The question considered is which biaxial strain in the (001) plane brings the minimum direct gap of W2Mo2SeS7 (Pm) to 1.442 eV, with a tolerance of 0.004 eV. It is answered by r2SCAN+D3(BJ) calculations in GPAW. Calculations are available only at the following settings: -2.4, -1.6, -0.8 and 0 %.

Starting at 0 %, the value obtained is 1.522 eV. The search began at the end of the range of settings. That result exceeded the target, which leaves settings in only one direction. Accordingly, -1.6 % followed, with a result of 1.486 eV.

Moving further in the same direction, the next run is made at -2.4 %. It gives 1.442 eV. With this result the target of 1.442 eV is met within the tolerance, and the search ends.